The biaxial strain in the (001) plane is sought at which the mean nearest-neighbour distance of Zr2NbO6 (Immm) reaches 2.1554 Å, within 0.0010 Å. This is answered by calculations with PBE in VASP 6.6.1. No settings other than -2.4, -1.6, -0.8 and 0 % can be used for the runs.

A first run at 0 % gives 2.1846 Å. -1.6 % is chosen next. The reason is that the current value is too high and stretching a crystal usually moves its atoms apart. The run at -1.6 % gives 2.1694 Å. The last two runs are joined by a straight line. It meets the target at about -3.07 %. At -2.4 %, the nearest setting, 2.1555 Å is found. This is within the tolerance, and the search ends.